**Dependence of the mean nearest-neighbour distance of NaFeO2 (C2/m) on biaxial strain in the (001) plane**

The aim is to find the biaxial strain in the (001) plane at which the mean nearest-neighbour distance of NaFeO2 (C2/m) reaches 2.1203 Å, within 0.0010 Å. This is determined by calculations with PBE in VASP. Runs can be carried out at -1.5, -0.75, 0, +0.75 and +1.5 % and at no other settings.

The first setting tested was 0 %, giving 2.1285 Å.

It is known that stretching a crystal usually moves its atoms apart. Because the current value is too high, -0.75 % was chosen next, and it yielded 2.1208 Å. This lies within the tolerance, and the search was completed.